The aim is to find, among 11 crystals of two elements, one with a density of 8.04 g/cm³, within 0.30 g/cm³. Candidates are calculated one by one with PBEsol+D3(BJ) in Quantum ESPRESSO.

For all candidates, the mean atomic mass is known beforehand:

```
candidate    structure  mean atomic mass (u)
BN         zinc blende                  12.4
SnTe         rock salt                 123.2
SnO             P4/nmm                  67.4
TiMo              Cmmm                  71.9
MgSe       zinc blende                  51.6
AgAu           WC type                 152.4
MoGe2           I4/mmm                  80.4
MgS          rock salt                  28.2
LiF          rock salt                  13.0
TiAs         NiAs type                  61.4
TlBr         CsCl type                 142.1
```

Earlier results for crystals of two elements show that those with a higher mean atomic mass mostly have a higher density. This guides the choice.

The search starts with AgAu, which gives 15.49 g/cm³. The result exceeds the target. Next is a crystal with a lower mean atomic mass, TiAs (61.4 u), which gives 6.16 g/cm³. Linear estimate: mean atomic mass about 79.7 u. Nearest remaining candidate: MoGe2, at 80.4 u. Result: 9.26 g/cm³. Joining the last two results by a straight line, the target corresponds to a mean atomic mass near 72.9 u. Next is TiMo, at 71.9 u, giving 8.00 g/cm³. The target value 8.04 g/cm³ is met by this crystal, and the search stops.